For PdSi (P2_13), the share of Si replaced by Ge is sought at which a lattice parameter a of 4.98 Å is obtained, with a tolerance of 0.02 Å. All runs were carried out with PBE in the unnamed plane-wave code. The settings accessible to the calculations are restricted to 0, 25, 75 and 100 %.

The search is started at 100 %, which yields 5.06 Å. A value that was too high was obtained at the extreme setting used first, so that only one side of the range was left to be searched. The calculation with 25 % gave 4.93 Å.

The straight line through the two latest values crosses the target at roughly 54 %. Accordingly, 75 % is chosen as the nearest available setting, and 5.02 Å is obtained. No setting was found within the tolerance. The target, 4.98 Å, falls between the values for the neighbouring settings 25 % and 75 %, of which 75 % comes closest with 5.02 Å. A straight line between them gives the target at approximately 53 %.